The task was to set the pressure so that Mg3Zn4CdO8 (Pm) had a minimum direct gap of 1.591 eV, within 0.009 eV. Calculations with PBE in Quantum ESPRESSO 7.5 answered it. We could run the calculations at 0, 3, 6 and 12 GPa and at no other settings.

We started at 0 GPa. The result was 1.426 eV.

The first run sat at the edge of the available settings, and its value came out too low. That left one side to search. 6 GPa came next and gave 1.518 eV.

From the last two runs, a straight line gave about 10.8 GPa. We took 12 GPa, the closest available. It gave 1.596 eV.

That met the tolerance. The search was over after three runs.